**Choice of thickness of a hydrogen-capped film with (11-20) faces to reach a specified ionisation energy for SiGe (wurtzite)**

For SiGe (wurtzite), the thickness of a hydrogen-capped film with (11-20) faces is sought at which the ionisation energy equals 4.76 eV within 0.03 eV. The search uses PBEsol as implemented in VASP. Note on method: the structures were relaxed with PBE ahead of, and independently of, the calculations reported here. Runs may be carried out at 5.9, 7.9, 9.9 and 11.9 Å, and at no other settings.

At 11.9 Å, the starting point, the result is 4.48 eV.

Next is 7.9 Å, which gives 4.77 eV. It was chosen because the first run, at an extreme of the range, gave a value below the target, so only one side of the range was left to search. This falls within tolerance, so the search is complete after two runs.